## Longitudinal speed of sound across crystals that contain phosphorus: search for a target value

I wanted to find which of 10 crystals that contain phosphorus has a longitudinal speed of sound of 5.462 km/s, within 0.100 km/s, calculating the longitudinal speed of sound for one candidate at a time with MACE-MPA-0 in MACE.

The volume per atom of each candidate is known from earlier calculations and is listed below.

| candidate | structure | volume per atom (Å³) |
|---|---|---|
| GaP | wurtzite | 20.991 |
| B8Sb4AsP3 | I-4m2 | 15.203 |
| Al8In2Sb4AsP5 | Cm | 25.168 |
| In3BiAsP | Pm | 31.776 |
| Al5InP4N2 | Pm | 17.699 |
| Ge2PNO | Cc | 17.060 |
| Al3PN2 | Cmc2_1 | 13.347 |
| GaBP2 | P-4m2 | 15.577 |
| Mg2Ge2AsP3 | C2 | 23.028 |
| Al3P2N | C222 | 16.641 |

For crystals that contain phosphorus, earlier results show that a larger volume per atom mostly goes with a lower longitudinal speed of sound, and I choose the next candidate on that basis.

I started with B8Sb4AsP3 and obtained 6.237 km/s. The result is above the target. Next came Al5InP4N2, with a larger volume per atom of 17.699 Å³, which gave 7.016 km/s. Against the rule of thumb, Al5InP4N2 moved away from the target. Since the volume per atom does not decide everything, I carried on. Since the value exceeds the target, I took Mg2Ge2AsP3, whose volume per atom is larger at 23.028 Å³. The result was 5.511 km/s. With this result inside the tolerance, I have found the crystal, after three runs.